# How the strain along [001] under uniaxial stress can be chosen to give AlBAs2 (I2_12_12_1) a required band gap

Our question concerns AlBAs2 (I2_12_12_1): for which strain along [001] under uniaxial stress is its band gap equal to 1.345 eV, within a tolerance of 0.020 eV? We answer it by calculation, using VASP with LAK. The geometry of each crystal was fixed in advance by a relaxation with r2SCAN. The calculations can be carried out only at the following settings: -3, -2, -1 and 0 %.

Our starting point is 0 %, which gives 1.559 eV. Since the first run sat at the edge of the available settings and its value was too high, the remaining settings all lie on one side. Of these, -2 % is tried next and gives 1.333 eV. This lies within the tolerance, and we stop the search at this point. If we interpolate between the results, we find that exactly 1.345 eV would be obtained at approximately -1.89 %.